Sought: the biaxial strain in the (100) plane at which the band gap of LaYAl2O6 (I-42m) reaches 3.507 eV, within 0.020 eV. This is answered by calculations with PBE in VASP. Structures were relaxed beforehand with PBEsol, not with the method used here. Runs can be performed at the following settings only: 0, +1, +2 and +3 %.

The search begins at 0 %, which gives 3.703 eV.

An extreme setting was used first and produced a result above the target. Only one side of the range is left to search. +2 % gave 3.500 eV.

This is close enough to the target. The search was completed in two runs.

Interpolation between runs puts exactly 3.507 eV at about +1.93 %.